I looked for the biaxial strain in the (0001) plane at which Sb (R-3m) has a maximum zone-centre phonon frequency without LO shift of 137.08 cm⁻¹, within 0.50 cm⁻¹. The runs used PBE+D3 in CP2K 2026.2. The calculations can only be done at -2.4, -1.2, 0, +1.2 and +2.4 %, so those are the values to pick from.

At 0 %, the result was 146.63 cm⁻¹.

The value was too high. With one point I didn't know the direction, so I tried -1.2 %. That gave 147.03 cm⁻¹.

Wrong direction. I went to the other side, to +2.4 %, and got 136.81 cm⁻¹.

This lies within the tolerance of the target. The search took three runs.

Between the runs, an interpolation puts exactly 137.08 cm⁻¹ near +2.33 %.

This table sums up the runs above, in order.

| strain (%) | max. phonon at Γ, no LO shift (cm⁻¹) |
|---|---|
| 0 | 146.63 |
| -1.2 | 147.03 |
| 2.4 | 136.81 |